**Screening crystals of space group Fd-3m for a specified minimum direct gap**

Exercise: which of 8 crystals of space group Fd-3m has a minimum direct gap of 0.79 eV, within 0.10 eV? The minimum direct gap is calculated with SCAN in VASP 6.6.1, one candidate at a time. The geometries come from an earlier relaxation with another method, r2SCAN. For each candidate, the mean atomic mass is given:

```
candidate  mean atomic mass (u)
La2Hf2O7                   67.9
SnSe2                      92.2
Y2Ti2O7                    35.0
Sc2Si2O7                   23.5
SnS2                       60.9
La2Ti2O7                   44.1
La2Zr2O7                   52.0
HfS2                       80.9
```

Use the trend found earlier for crystals of space group Fd-3m: a higher mean atomic mass mostly means a smaller minimum direct gap.

The first candidate is SnS2, with a minimum direct gap of 1.57 eV. This is too high, so a crystal with a higher mean atomic mass comes next: La2Hf2O7, with a mean atomic mass of 67.9 u. It gives 4.87 eV. Against the rule of thumb, La2Hf2O7 lands further from the target. Clearly mean atomic mass alone does not decide, and we continue. Since the value is too high, SnSe2 follows, its mean atomic mass being higher at 92.2 u. It yields 0.74 eV. This is the crystal sought, found after three runs.